In this exercise we ask at which share of In replaced by Al the lattice parameter b of In3SbAs2 (I-4m2) reaches 6.24 Å, within 0.02 Å. We answer the question with SevenNet-l3i5 calculations in SevenNet. You are limited to the settings 0, 16.7, 66.7, 83.3 and 100 %, and no runs can be made at values in between.

We begin with a run at 100 %, which gives 5.90 Å. Run one took an extreme setting and fell short. Settings on one side are all that is left. Trying 66.7 % gives 6.06 Å. Fitting a straight line through the last two runs, we expect the target at about 29 %, so the next run is at 16.7 %, the nearest possible setting. It gives 6.23 Å. Since the value now falls within the tolerance, no further runs are needed, and the search finishes after three runs.